Which of 16 crystals of three elements has a density of 8.91 g/cm³, within 0.30 g/cm³? The density is calculated with MACE-MPA-0 in MACE for one candidate at a time.

The mean atomic mass of each candidate is already known and is listed below.

```
candidate,mean atomic mass (u)
LaZnTl (P6_3/mmc),136
GeSn3O8 (Immm),46
LaSc3O6 (P3m1),37
Co4CuSi7 (P-43m),41
V2RuMo (Heusler),75
Cr2HgS4 (spinel),62
Zr2GeO6 (C222),39
HfNiGe5 (P4/mmm),86
LiTiS2 (P-3m1),30
Cd2Sn3O8 (C2/m),55
Li7InO4 (Pmmm),19
ZrTa2N3 (C2/m),83
KAlH4 (I-4m2),12
Cu3SbS4 (I-43m),55
Ti2CN (Pmmn),30
HfIn3N4 (Pm-3m),72
```

Previous results for crystals of three elements show mean atomic mass and density rising mostly together, those with a higher mean atomic mass having a higher density. This guides the selection.

Zr2GeO6 is taken first, with a result of 2.81 g/cm³. The value falls short of the target, so the search moves to a higher mean atomic mass, taking HfNiGe5 (86 u). Its result is 7.91 g/cm³. Since the value is too low, LaZnTl is chosen next for its higher mean atomic mass of 136 u. It yields 8.77 g/cm³. With this result the search is complete after three runs, and this crystal is the one sought.